Band gap of CsRbH2 (P4/mmm) as a function of biaxial strain in the (110) plane

The question is which biaxial strain in the (110) plane brings the band gap of CsRbH2 (P4/mmm) to 2.19 eV, with a tolerance of 0.01 eV. It is answered with LDA calculations in FLEUR. The crystal structures were relaxed with PBEsol before these calculations. The available settings are limited to -2.4, -1.2, 0, +1.2 and +2.4 %.

The first run, at −1.2 %, gives 2.24 eV. A second run at 0 % is needed to establish the direction, since the first value is too high. It gives 2.19 eV. The value falls inside the tolerance, which ends the search.